A value of the biaxial strain in the (100) plane is looked for at which the mean nearest-neighbour distance of ScAlN2 (Pna2_1) lies within 0.001 Å of 1.921 Å. The calculations are done in the unnamed code with PBEsol. Calculations can be run only at the following settings: -2.25, -1.5, -0.75 and 0 %.

A value of 1.931 Å is found in the first run, which is made at 0 %.
So far the result is too high. It is known that stretching a crystal usually moves its atoms apart. Accordingly, -0.75 % is tried next, and 1.928 Å is obtained.
If a straight line is drawn through the last two results, the target is reached at about -2.50 %. The run is made at the nearest available setting, -2.25 %, and gives 1.921 Å.
The difference from the target, 1.921 Å, is now within the tolerance, so the search can be ended.